# Finding the strain along [11-20] under uniaxial stress at which BN (wurtzite) reaches a set band gap

Target for BN (wurtzite): a band gap of 4.957 eV, within 0.010 eV. I vary the strain along [11-20] under uniaxial stress and calculate each setting with PBE+D3 in CP2K. My calculations are restricted to -3, -2, -1 and 0 %, so the answer has to come from those runs.

At 0 % the first run gives 5.231 eV.

My first run was at one end of the range of settings, and its value came out too high. That leaves only settings on one side, so I ran -1 % next. It gives 5.149 eV.

The linear estimate from the last two runs is about -3.3 %. Nearest setting available: -3 %. Result: 4.952 eV.

That is inside the tolerance, and I need no further runs.

All runs described above are listed below in the order I made them.

| strain (%) | band gap (eV) |
|---|---|
| 0 | 5.231 |
| -1 | 5.149 |
| -3 | 4.952 |